Which of 10 crystals that contain tantalum has a density of 9.1 g/cm³, within 0.3 g/cm³? The density is calculated with PBEsol in Quantum ESPRESSO, one candidate at a time. The mean atomic mass is already known for every candidate, as listed below.

```
candidate  structure  mean atomic mass (u)
TaSi2         I4/mmm                  79.0
Ta2Nb          P-3m1                 151.6
TaSi2C3        I-4m2                  45.5
Ta4Nb2N3        C2/m                 105.7
TaNbCo4        P-6m2                  84.9
Hf2TaNbN4      P-6m2                  85.9
KNaTa2O6        Pmm2                  52.0
Ca2TaBiO6     P2_1/c                  56.6
TaWMo2N4        P3m1                  76.6
TaW2O8          Amm2                  61.5
```

We can be guided by a trend seen before in crystals that contain tantalum: those with a higher mean atomic mass mostly have a higher density.

For the first candidate, Hf2TaNbN4, we obtain a density of 13.1 g/cm³. Too high. We therefore choose KNaTa2O6, whose mean atomic mass is lower (52.0 u), and find 6.9 g/cm³. A straight line through the last two results puts the target at a mean atomic mass of about 64.0 u. Of the remaining crystals, TaW2O8 comes nearest (61.5 u), and it gives 8.9 g/cm³. That matches the target of 9.1 g/cm³, and the search is complete.